### MoC (WC type): strain along [11-20] under uniaxial stress needed for a given volume per atom

MoC (WC type), volume per atom. Want 10.137 Å³, within 0.008 Å³. Will scan strain along [11-20] under uniaxial stress. PBEsol calculations in ABINIT. Settings are limited to -1.5, -0.75, 0, +0.75 and +1.5 %. Other values cannot be run.

Initial setting 0 %. Got 10.175 Å³. The result is too high. From physics, stretching a crystal usually gives it more volume. So the search goes to −1.5 %. It gives 10.089 Å³. A line through the last two points hits the target near −0.66 %. Closest option is −0.75 %. Got 10.132 Å³. This meets the target of 10.137 Å³. Done after three runs.